**In2Ag9Au (Cmmm): finding the pressure that gives the wanted volume per atom**

The task: find the pressure at which In2Ag9Au (Cmmm) has a volume per atom of 17.95 Å³, within 0.09 Å³. We use PET-OMat-S in UPET for each run. Only a fixed set of settings can be run: 0, 3, 6 and 12 GPa.

At 0 GPa, the first run gives 18.61 Å³.

With the value too high, we look to what we know: pressure lowers the volume per atom. This points to 3 GPa, which gives 17.98 Å³. That is within the tolerance, so the search stops here.